## A screen of films that contain aluminium by minimum direct gap

Here the question is which of 10 films that contain aluminium gives a minimum direct gap of 1.0 eV. A deviation of 0.1 eV is allowed. The minimum direct gap is calculated candidate by candidate, using PBE in VASP. The table below shows the mean nearest-neighbour distance for each candidate. These values come from earlier calculations.

| candidate | crystal structure | film | mean nearest-neighbour distance (Å) |
|---|---|---|---|
| Al6As5P(010) | Cm | 12.1 Å | 2.4291 |
| Al2SeS(100) | Pmn2_1 | 9.4 Å | 2.3095 |
| GaAlP2(010) | Pmc2_1 | 6.7 Å | 2.3166 |
| Al3Ga2SbAs4(11-20) | R3m | 8.2 Å | 2.4869 |
| AlGa3O6(100) | – | 12 Å, Al at the surface | 1.8763 |
| ScAlO3(11-20) | R-3 | 10.2 Å | 1.9072 |
| Al2InAs3(010) | Imm2 | 6.2 Å | 2.5048 |
| AlIn2P3(11-20) | P3m1 | 8.2 Å | 2.4510 |
| Al2In3As2P3(11-20) | R3m | 6.2 Å | 2.4807 |
| ScAl2InN4(11-20) | R-3m | 6.2 Å | 1.9562 |

Earlier results for films that contain aluminium show a trend. Those with a larger mean nearest-neighbour distance mostly have a smaller minimum direct gap. This guides the choice. The search begins with Al6As5P(010). The minimum direct gap is 1.6 eV. The result is above the target. A crystal with a larger mean nearest-neighbour distance is needed. Al2InAs3(010) has a mean nearest-neighbour distance of 2.5048 Å, and it gives 0.8 eV. Use a straight line through the two latest results. It suggests a mean nearest-neighbour distance of about 2.4859 Å. The nearest candidate left is Al3Ga2SbAs4(11-20), at 2.4869 Å. It gives 1.3 eV. The search ends here without a match. The results so far and the guiding rule place the wanted mean nearest-neighbour distance between 2.4869 Å and 2.5048 Å. No untried candidate falls in that range. The closest result came from Al2InAs3(010), with 0.8 eV.